**Tuning the volume per atom of Al5As3P2 (I-4m2) by strain along [100] under uniaxial stress**

This brief looks for the strain along [100] under uniaxial stress at which Al5As3P2 (I-4m2) has a volume per atom of 22.093 Å³, to within 0.020 Å³. The calculations use MACE-MPA-0 and are run with MACE 0.3.16. For reference, the available settings are -2, -1, 0, +1 and +2 %, and no others.

The search starts at 0 %, with a result of 22.239 Å³. It is known that stretching a crystal usually gives it more volume. With the current value too high, the next setting to try is -1 %, which yields 22.150 Å³. A straight line through the last two runs reaches the target at about -1.6 %. The nearest available setting is -2 %, which gives 22.056 Å³. The search ends without a match. The target of 22.093 Å³ lies between the results for -2 % and -1 %, two neighbouring settings, but neither is within the tolerance. The closest is -2 %, with 22.056 Å³. A straight line between the two results reaches the target at about -1.6 %.